### Finding a target volume per atom among crystals of space group P3m1

We look for a crystal with a volume per atom of 23.66 Å³, within 0.40 Å³. There are 13 crystals of space group P3m1 to choose from. Each candidate is calculated on its own, with rev-vdW-DF2 in VASP.

The mean atomic mass of each candidate is already known. It is listed below.

| candidate | mean atomic mass (u) |
|---|---|
| Mo2TeS3 | 69.28 |
| AuGe2SbO5 | 60.44 |
| Ti4Se7S | 64.69 |
| Pb2SbAsTe5 | 138.79 |
| Cr2PI | 65.47 |
| Nb2Sn2SeS7 | 60.55 |
| Hf2SnTeS5 | 84.84 |
| Pt4Te6SeS | 138.08 |
| HfMoTe2S2 | 98.96 |
| VSi3C4 | 22.91 |
| Hf4SeS7 | 84.78 |
| SnSeS | 76.58 |
| Ge2Te5SeC | 97.14 |

Which candidate comes next? For crystals of space group P3m1, earlier results help. A higher mean atomic mass there mostly means a larger volume per atom. For AuGe2SbO5, the first candidate, the volume per atom is 15.46 Å³. Too low. We move to a higher mean atomic mass and choose HfMoTe2S2, whose mean atomic mass is 98.96 u. The result is 23.30 Å³. This value is close enough to 23.66 Å³. We have found our crystal.